**Setting the change in volume per atom of Ni2SbAs (P-6m2) through the pressure**

Search over pressure for Ni2SbAs (P-6m2), target change in volume per atom -5.039 % within 0.200 %, using PBEsol in the unnamed plane-wave code. Only 2, 4, 6 and 8 GPa are available as settings.

At 4 GPa the result is -2.635 %. Too high. A second run at 8 GPa shows which way to go. It gives -4.910 %. The target of -5.039 % is met within tolerance, so the search stops here.